HfPbSO2 (P4/mmm): adjusting pressure to reach a given lattice parameter c

At what pressure does the lattice parameter c of HfPbSO2 (P4/mmm) reach 5.0149 Å, within 0.0090 Å? We answer this with PBEsol calculations in Quantum ESPRESSO. We can carry out calculations at 0, 2.5, 5, 7.5 and 10 GPa, and at no other settings.

A first calculation at 0 GPa yields 5.1186 Å.

At this stage the value is too high. Given that pressure usually shortens the lattice parameters, the next setting is 2.5 GPa, at 5.0659 Å.

A straight line through the last two runs reaches the target at about 4.9 GPa. The nearest available setting is 5 GPa, which gives 5.0193 Å.

That falls within the tolerance, which ends the search after three runs.